Calculations with PBEsol in VASP are used to find the biaxial strain in the (0001) plane at which YAlO3 (R-3) has a band gap of 4.590 eV. A deviation of up to 0.010 eV is accepted. The available settings are 0, +0.5, +1 and +1.5 %, and no others can be run.

The first setting is +1 %, and it gives 4.627 eV.
This is above the target, and one run cannot tell which way to move. A second run at +1.5 % gives 4.569 eV.
Both +1 % and +1.5 % fall outside the tolerance, although the target of 4.590 eV lies between their results. They are neighbours, so no setting remains between them. The nearest result is that of +1.5 %, 4.569 eV. A straight line through the two results meets the target near +1.32 %.